# Screening crystals that contain cadmium by Young's modulus

Which of 15 crystals that contain cadmium has a Young's modulus of 48.8 GPa, within 2.0 GPa? We calculate the Young's modulus with PET-OMat-S in UPET, one candidate after another.

Earlier calculations give the mean nearest-neighbour distance of each candidate, as the following table lists.

```
candidate      structure  mean nearest-neighbour distance (Å)
Zn6Cd2TeSeS6          Pm                                 2.41
In8CdHgSb8Se2         Cm                                 2.80
GaCdCuS3              Cm                                 2.34
CdNi4Ge            P-6m2                                 2.44
CaCdSeS             Pmm2                                 2.66
Ac4CdHgGe2          R-3m                                 3.44
ZnCd9Hg2S12           Cm                                 2.53
BeCdSeS              R3m                                 2.31
MnZnCdS3            Imm2                                 2.42
CdCuSe2              R3m                                 2.48
CdPb2Te2Se         P-3m1                                 3.10
ZnCdHgTe3             Cc                                 2.75
Cd4Cu7Ag            Amm2                                 2.62
ZnCd4Te3S2           R3m                                 2.66
MgCdSn2P4            I-4                                 2.55
```

Among crystals that contain cadmium, a larger mean nearest-neighbour distance mostly goes with a lower Young's modulus, according to earlier results. The search uses this to pick the next candidate.

Our first calculation, for Zn6Cd2TeSeS6, gives a Young's modulus of 64.7 GPa.

The result is too high. A larger mean nearest-neighbour distance points to CaCdSeS, with 2.66 Å, and the calculation gives 23.5 GPa.

From a linear estimate through the last two results, the target lies at a mean nearest-neighbour distance of about 2.51 Å. The closest remaining crystal, ZnCd9Hg2S12 (2.53 Å), gives 48.4 GPa.

This crystal is the one the search looks for, so it ends here.